We want the density of CeCo2Si2 (I4/mmm) to be 6.91 g/cm³, within 0.01 g/cm³. The question is which biaxial strain in the (001) plane gives this. Calculations with r2SCAN+SOC in the unnamed code answer it. Calculations are available only at -2, -1, 0, +1 and +2 %.

The first run is at −2 %. It gives 7.12 g/cm³. We have a value that is too high. It is known that stretching a crystal usually lowers its density. This points to 0 % as the next setting. That run gives 6.98 g/cm³. Draw a straight line through the last two results. It meets the target near +1.0 %. We run at +1 %, the closest setting. The result is 6.91 g/cm³. Done. The setting +1 % gives 6.91 g/cm³, which meets the target of 6.91 g/cm³.